Searching crystals that contain lead for a given effective hole mass

Among 12 crystals that contain lead, we seek an effective hole mass of 2.762 mₑ, allowing a deviation of 0.080 mₑ. Calculations with PBE in the unnamed plane-wave code proceed one candidate at a time.

The following table gives, for every candidate, the minimum direct gap known from earlier calculations.

| candidate | minimum direct gap (eV) |
|---|---|
| ZrTi2Pb3O9 (P4mm) | 2.893 |
| ZnPb2Se2S (I-4m2) | 1.019 |
| ZrTi2Pb3O9 (P-3m1) | 2.275 |
| CaPb2Cl6 (I4/mmm) | 2.578 |
| Zn3Pb3TeSe3S2 (P31m) | 1.240 |
| SrLa4PbO8 (Amm2) | 3.253 |
| MgSnPb4Te6 (P-3m1) | 0.644 |
| Cs2Pb2I3Cl3 (P-4m2) | 1.894 |
| ZnPbTeSe (P3m1) | 0.935 |
| Cs2NaPb3I9 (P-3m1) | 1.521 |
| TaAlPb2O6 (Fm-3m) | 2.744 |
| HfPbO3 (I4/m) | 2.469 |

Earlier calculations on crystals that contain lead reveal a trend: the crystals with a larger minimum direct gap mostly show a larger effective hole mass as well. The search follows this trend.

The search starts with ZnPb2Se2S. Its effective hole mass is 0.592 mₑ. Too low a value calls for a larger minimum direct gap. With 3.253 eV, SrLa4PbO8 fits, and its calculation yields 2.754 mₑ. After two runs, SrLa4PbO8 yields 2.754 mₑ and so meets the target.